We seek the thickness of a film with (110) faces at which Cs2SnCl6 (Fm-3m) has a mean nearest-neighbour distance of 2.698 Å. A deviation of 0.001 Å is accepted. The mean nearest-neighbour distance is calculated with r2SCAN, using VASP. Only the settings 3.7, 7.3, 11 and 14.6 Å can be computed. Values between them are not available.

The first run, at 14.6 Å, gives 2.711 Å. The value from the first run is too high. That run used the outermost setting, so nothing lies further in that direction. We therefore turn to 11 Å, and obtain 2.709 Å. The step was in the right direction but too small. The next setting is 3.7 Å. There the value is 2.685 Å. The target is enclosed by the runs at 3.7 Å and 11 Å. We therefore try 7.3 Å, between them, and obtain 2.697 Å. The target of 2.698 Å is thus met. The search required four runs.